# Tuning the elastic constant C44 of Rh (fcc) by pressure

This search looks for the pressure that gives Rh (fcc) an elastic constant C44 of 265.51 GPa, with a tolerance of 3.00 GPa. All runs use PBEsol in Quantum ESPRESSO. The available settings are limited to 0, 5, 10, 15 and 20 GPa.

The search starts at 0 GPa, which gives 211.94 GPa. With the extreme setting, the first result was too low. The search therefore continued on the one remaining side with 10 GPa, which gave 238.94 GPa. A linear estimate points to roughly 19.8 GPa, so the next run is at the nearest setting, 20 GPa. It gives 264.51 GPa. This meets the target of 265.51 GPa within the tolerance, and the search stops after three runs.